Here the mean nearest-neighbour distance of CdTe (zinc blende) should come out at 2.819 Å, within 0.001 Å. The unknown is the biaxial strain in the (001) plane. We search for it with Stillinger-Weber runs in LAMMPS. Runs are only possible at 0, +0.5, +1 and +1.5 %.

A first calculation at 0 % gives 2.805 Å. The result so far is too low. Physics gives a guide here: stretching a crystal usually moves its atoms apart. Following it, we choose +0.5 % and obtain 2.810 Å. On a straight line through the last two results, the target lies at about +1.40 %. At +1.5 %, the nearest available setting, we get 2.819 Å. This is within the tolerance, so the search ends.